## Searching among crystals of space group I-4 for a given band gap

Worked exercise: from a list of 8 crystals of space group I-4, identify one with a band gap of 0.41 eV, give or take 0.08 eV. The calculations use OFR2 in VASP and are done one by one.

The known mean atomic masses of the candidates are these.

```
candidate,mean atomic mass (u)
Na2AlGaS4,33.87
AlGaAg2S4,55.09
AlGaAu2S4,77.36
Lu4GeSnTe2,143.30
Be2SiGeP4,30.33
YScV2O8,30.31
Be2SiGeAs4,52.30
BeCu2GeSe4,65.58
```

Previous results for crystals of space group I-4 suggest that a higher mean atomic mass generally accompanies a smaller band gap. The choice of candidate is guided by this.

1. Starting with AlGaAg2S4, the calculation gives 1.61 eV.
2. Too high, so a higher mean atomic mass is wanted. We take AlGaAu2S4 (77.36 u), which yields 0.50 eV.
3. To bring the value down, we move to Lu4GeSnTe2, whose mean atomic mass of 143.30 u is higher. Its result is 0.36 eV.

So this is the crystal we were seeking, and no further candidates need be examined.